Which strain along [001] under uniaxial stress yields a uniaxial stress of 2.3 GPa (within 0.2 GPa) for Cu5Pt (Cmmm)? We answer with r2SCAN calculations in VASP. The set of possible settings consists of -2, -1, +1 and +2 % and nothing in between.

The search begins at +1 %, which gives 1.1 GPa.

We know that more stretching needs more tensile stress. With the current value too low, this points to +2 %, which yields 2.3 GPa. That is close enough to the target 2.3 GPa, and the search ends. It takes two runs in total.